## Step by step: setting the band gap of CdCu4HgSn2Te8 (Amm2) with the pressure

We look for the pressure at which CdCu4HgSn2Te8 (Amm2) has a band gap of 1.23 eV. A result within 0.02 eV of this counts as a match. All runs use SCAN0 in VASP. The atomic positions and cell shapes come from an earlier relaxation with r2SCAN. We cannot choose any setting we like here. The only ones we can run are 0, 2, 4 and 8 GPa.

The search starts at 0 GPa, where the result is 1.07 eV. A value that is too low at an extreme setting narrows the search a good deal: only the settings on one side are left. Following this, we move on to 2 GPa. The calculation gives 1.14 eV. The last two runs define a straight line, and that line reaches the target near 4.6 GPa. The closest setting on offer is 4 GPa. It gives 1.20 eV. The last step went the right way but not far enough, so the next run is at 8 GPa, further on. It gives 1.29 eV. Here no available setting gives the target. The neighbouring settings 4 GPa and 8 GPa give results on either side of 1.23 eV, yet both fall outside the tolerance. The nearest result comes from 4 GPa, which gives 1.20 eV. If we draw a straight line between the two results, it meets the target at about 5.3 GPa.

The table below lists every run described above, in the order in which it was made.

| pressure (GPa) | band gap (eV) |
|---|---|
| 0 | 1.07 |
| 2 | 1.14 |
| 4 | 1.20 |
| 8 | 1.29 |